Using PBEsol in CP2K, we search for the biaxial strain in the (001) plane that brings the volume per atom of SrTiO3 (cubic perovskite) to 12.002 Å³, accepting any result within 0.030 Å³. Only the settings -1.6, -0.8, 0, +0.8 and +1.6 % are available for runs.

A first run at 0 % yields 11.888 Å³. Our current value was too low. Physics helps here: stretching a crystal usually gives it more volume. That fixes the side of the next setting, +0.8 %, and the run there gave 12.023 Å³. That result falls inside the tolerance, and the search ends after two runs. Between the runs, an interpolation suggests that 12.002 Å³ would be hit at about +0.676 %.